Finding the biaxial strain in the (0001) plane that gives Mo2Te3Se (P3m1) a chosen effective hole mass

The effective hole mass of Mo2Te3Se (P3m1) is to be brought to 1.526 mₑ, within 0.040 mₑ, by varying the biaxial strain in the (0001) plane. Each run is an LDA calculation in GPAW. All calculations use structures relaxed earlier with rev-vdW-DF2. Only the settings -0.75, 0, +0.75 and +1.5 % are available for runs.

At -0.75 % the first run gives 2.081 mₑ. An extreme setting was tried first, and its value is too high. The search therefore moves to the remaining side, starting with +0.75 %, which yields 1.543 mₑ. This matches the target of 1.526 mₑ within the tolerance, so the search ends after two runs.